We search 16 crystals of space group Cm for a band gap of 1.2 eV. The tolerance is 0.1 eV. Candidates are calculated one at a time with SCAN in VASP. The crystal structures were relaxed beforehand with PBE.

For each candidate, the mean atomic mass is already known:

```
candidate,mean atomic mass (u)
YAl3P3N,34.6
CdRh2Ge2Pb,111.8
NaZr2HO5,31.8
TaNb5N6,60.8
MgZnO2,30.4
Al2In4P3N3,54.0
ZnCdSeS,72.2
YAl2In3N6,47.6
Al2GaBP4,32.3
Cd4B3SbO10,42.4
VCrH,34.6
AlIn5AsPN4,63.6
Al2GaInSb4,90.7
Na5Sb5P6H2,50.6
Si2GeSn3C6,46.4
Si7GeSn3C3,47.2
```

For crystals of space group Cm, mean atomic mass and band gap tend to move in opposite directions. A higher mean atomic mass mostly means a smaller band gap. This trend steers the search. We start with AlIn5AsPN4. The result is 0.0 eV. The last result is too low. So the next candidate has a lower mean atomic mass: YAl3P3N, at 34.6 u. It gives 1.5 eV. Linear estimate from the last two results: mean atomic mass about 40.4 u. Closest remaining candidate Cd4B3SbO10 (42.4 u) gives 2.0 eV. The rule of thumb does not hold for Cd4B3SbO10. Its result moved away from the target. Clearly, the mean atomic mass is not the only factor. We are above the target. We pick a crystal with a higher mean atomic mass. That is Al2In4P3N3, with 54.0 u, and it gives 0.0 eV. The linear estimate from the last two results is a mean atomic mass of about 47.0 u. Among the remaining candidates, Si7GeSn3C3 is nearest, with 47.2 u. The result is 0.0 eV. The result is too low. Si2GeSn3C6 has a lower mean atomic mass, namely 46.4 u. It comes out at 1.3 eV. That crystal meets the target of 1.2 eV. The search ends after six runs.